This search goes through 11 crystals that contain germanium to find one with a density of 4.82 g/cm³, within 0.20 g/cm³. The density is calculated with PET-OMAD-S in UPET 0.3.1, one candidate at a time.

The mean atomic mass of each candidate is already known, as listed in the table below.

\begin{tabular}{lr}
\hline
candidate & mean atomic mass (u) \\
\hline
Si2GeC2 (R3m) & 31 \\
VWSi2Ge2 (P4/mmm) & 73 \\
Ta3ZnMo3Ge (R3) & 121 \\
Si3GeO8 (C2) & 24 \\
Si4Ge3Sn (Pm) & 56 \\
HfTiSiGe (Pmmm) & 82 \\
Ti2SiGe (C2/m) & 49 \\
Li2CuGe (F-43m) & 38 \\
CrAg6GeS8 (Pm) & 64 \\
SiGe9 (R3m) & 68 \\
W2MoSi4Ge2 (Cm) & 80 \\
\hline
\end{tabular}

Here a trend helps: among crystals that contain germanium, a higher mean atomic mass mostly goes with a higher density, according to earlier results. This guides which candidate to try next.

The first candidate is Ti2SiGe, and its density comes out as 5.49 g/cm³. The value lies above the target. A crystal with a lower mean atomic mass is therefore next: Li2CuGe, whose mean atomic mass is 38 u. It gives 4.91 g/cm³. This crystal matches the target, which ends the search after two runs.